**Tuning the volume per atom of Al3Ir (P6_3/mmc) by biaxial strain in the (0001) plane**

Search for the biaxial strain in the (0001) plane that brings the volume per atom of Al3Ir (P6_3/mmc) to 15.44 Å³, within 0.06 Å³, using RPBE calculations in VASP. Calculations are limited to the settings -4.5, -3, -1.5 and 0 %.

Run 1, at 0 %, gives 15.81 Å³. The result is too high, and stretching a crystal usually gives it more volume. Moved to −3 % accordingly, which gives 15.01 Å³. From a linear estimate the target lies at about −1.4 %. The run at −1.5 %, as near as is available, gives 15.40 Å³. That meets the target of 15.44 Å³ within tolerance. No further runs needed.